**Screening crystals of space group P3m1 that contain phosphorus by minimum optical phonon frequency**

Our task is to find, among 9 crystals of space group P3m1 that contain phosphorus, a crystal with a minimum optical phonon frequency of 35.98 cm⁻¹, within 3.00 cm⁻¹. Each candidate gets its own PBE+D3(BJ) calculation in CP2K. The table below collects the volume per atom of each candidate, as earlier calculations give it.

| candidate | volume per atom (Å³) |
|---|---|
| Al3As2P | 21.9 |
| GaAlP2 | 20.3 |
| GaInP2 | 23.1 |
| In4Sb3P | 32.9 |
| Al2AsP | 21.5 |
| ZnHgPI | 27.7 |
| AlB2SbP2 | 16.6 |
| Al3AsP2 | 21.1 |
| Al2PN | 14.9 |

We lean on a trend from earlier results. In crystals of space group P3m1 that contain phosphorus, the ones with a larger volume per atom mostly show a lower minimum optical phonon frequency, and that tells us where to look.

We start with Al2PN, and its minimum optical phonon frequency comes out at 79.05 cm⁻¹. Since we're above the target, we try Al3AsP2, with its larger volume per atom of 21.1 Å³. It gives 77.69 cm⁻¹. That is too high, so we pick a crystal with a larger volume per atom: ZnHgPI, at 27.7 Å³, which gives 40.32 cm⁻¹. The result is above the target, so we go for a larger volume per atom. With In4Sb3P, at 32.9 Å³, we get 25.29 cm⁻¹. So here is where the search ends. The results so far and the rule we follow put the volume per atom we want between 27.7 Å³ and 32.9 Å³, but none of the untried candidates falls in that window. The closest we get is ZnHgPI's, at 40.32 cm⁻¹.